Among 8 crystals that contain lanthanum, I looked for a bulk modulus of 70 GPa to within 1 GPa, calculating one candidate at a time with PBE in GPAW 26.7.0.

Earlier calculations already give the formation energy of each candidate, and I have collected them in the table below.

```
candidate          formation energy (eV/atom)
LaTe (rock salt)                        -1.59
LaYO3 (P3m1)                            -3.43
NaLaGa8 (C2/m)                          -0.32
Li2LaGa (Heusler)                       -0.27
La2Be3P4 (P-6m2)                        -0.69
LaSe (rock salt)                        -1.99
LaS (rock salt)                         -2.17
LaAs (rock salt)                        -1.56
```

Earlier results for crystals that contain lanthanum show that those with a higher formation energy mostly have a lower bulk modulus, and I used this to guide my choice. First up is Li2LaGa, with a bulk modulus of 41 GPa. That is too low, so next comes a crystal with a lower formation energy: LaAs, with -1.56 eV/atom. It gives 66 GPa. A straight line through the last two results puts the target at a formation energy of about -1.77 eV/atom. Of the remaining candidates, LaTe comes nearest (-1.59 eV/atom), and it gives 55 GPa. That step with LaTe took me further from the target, which shows that the formation energy is not everything. The search goes on. Falling short of the target, I turned to a crystal with a lower formation energy, LaSe at -1.99 eV/atom. It gives 70 GPa. This crystal fits the target of 70 GPa, and I stopped there after four runs.